Which strain along [001] under uniaxial stress gives MgS (rock salt) a volume per atom of 17.760 Å³, within 0.020 Å³? Runs with r2SCAN in VASP 6.6.1 are used to find it. Runs are available only at 0, +1, +2 and +3 %.

The first setting is +1 %. It gives 17.604 Å³. The last result was too low. The next setting was chosen on the side indicated by a known effect. That effect is that stretching a crystal usually gives it more volume. With +3 %, the value is 17.806 Å³.

The runs at +1 % and +3 % lie on either side of the target. The next setting, +2 %, lies between them. The result is 17.703 Å³. The search ends without a match. The target of 17.760 Å³ falls between the results for +2 % and +3 %. These are adjacent settings. Neither is within the tolerance. +3 % comes closest, at 17.806 Å³. Interpolating linearly gives about +2.6 %.